Runs with PBEsol in VASP are to find the biaxial strain in the (001) plane at which the mean nearest-neighbour distance of Al3Cu2Ir (Cmmm) is 2.569 Å, within 0.002 Å. Choice of setting is restricted to 0, +1.2, +2.4 and +3.6 %.

At 0 % the result is 2.554 Å.
Stretching a crystal usually moves its atoms apart. With the value too low, this points to +1.2 %, which gives 2.562 Å.
A straight line through the last two runs reaches the target near +2.3 %. The nearest available setting is +2.4 %, which gives 2.573 Å.
No setting meets the target. The target of 2.569 Å lies between the results for +1.2 % and +2.4 %, but neither is within tolerance. Closest is +2.4 %, with 2.573 Å. A straight line between the two results reaches the target at about +2.0 %.

Each run made so far appears below, in the order it was made.

| strain (%) | mean nearest-neighbour distance (Å) |
|---|---|
| 0 | 2.554 |
| 1.2 | 2.562 |
| 2.4 | 2.573 |